At what share of Ag replaced by Na would the density of CuAgCl2 (P3m1) reach 3.41 g/cm³, within 0.09 g/cm³? Calculations with PBEsol in GPAW 26.7.0 were used to find out. Only a fixed set of settings was available for the simulations: 0, 33.3, 66.7 and 100 %.

The search began at 100 %, which gave 2.86 g/cm³. An extreme setting opened the search and produced a value below the target. The next step therefore went the only way left, to 66.7 %, where the result was 3.45 g/cm³. This matched 3.41 g/cm³ closely enough, and the search was complete.